The task is to find which of 14 crystals that contain phosphorus has a longitudinal speed of sound of 4.1 km/s, give or take 0.1 km/s. Each candidate is calculated in turn with MACE-MPA-0, using MACE. Each candidate comes with a known mean atomic mass, as listed here.

```
candidate           mean atomic mass (u)
TiMnAsP (P3m1)                        52
LuCoCuP2 (I-4m2)                      72
Ga2In4As3P3 (P1)                      76
HfVP2 (Imm2)                          73
Al2Ga4Sb3P3 (Cm)                      66
Al2Ga2InAs2P3 (Cm)                    55
Al3CuP2Se2 (P-4m2)                    46
Al5As4P (R3m)                         47
TlAuP2 (R3m)                         116
ErScP2O8 (I-4m2)                      34
Al6InSb5P2 (R3m)                      68
GaIn5As5P (Cm)                        87
AlIn5P6 (Cm)                          66
Ga2B3P5 (Imm2)                        33
```

The choice of candidates is guided by what earlier results show for crystals that contain phosphorus: a higher mean atomic mass usually comes with a lower longitudinal speed of sound. We start with Ga2In4As3P3. Its longitudinal speed of sound is 4.5 km/s. Too high, so we move to a higher mean atomic mass. The choice is GaIn5As5P, whose mean atomic mass is 87 u, and its result is 4.1 km/s. This is close enough to the target of 4.1 km/s, so this crystal is the one the search was looking for, found after two runs.